**A search over crystals of space group Cm for a given Debye temperature**

Using PET-MAD-S 1.6 in UPET, the Debye temperature of 13 crystals of space group Cm is calculated one at a time until one comes to 803.33 K, within 20.00 K.

We already know the mean atomic mass of all the candidates. They are listed here:

| candidate | mean atomic mass (u) |
|---|---|
| Al3Ga2InP5N | 42.0 |
| Cd6TeSeS4 | 84.1 |
| Si5Ge4PbC2 | 55.2 |
| BaSrMg2 | 68.4 |
| Si11Ge | 31.8 |
| ScAl4GaN6 | 25.6 |
| AlGaIn3P5 | 59.6 |
| Al2InB3N6 | 23.8 |
| AlGa4P4N | 44.4 |
| Al4InSb2As3 | 69.1 |
| In2BAsP2 | 62.9 |
| AlIn4BAs5P | 75.2 |
| Mg4TeS3 | 40.1 |

What helps here is that, for crystals of space group Cm, earlier results show a higher mean atomic mass mostly going with a lower Debye temperature. I picked candidates on that basis. Starting with In2BAsP2, the result was 352.72 K. Since the result is below the target, I moved to a lower mean atomic mass and took Al2InB3N6 (23.8 u), which gave 804.39 K. Since that is close enough to 803.33 K, this crystal is the one the search was meant to find, and the search ends after two runs.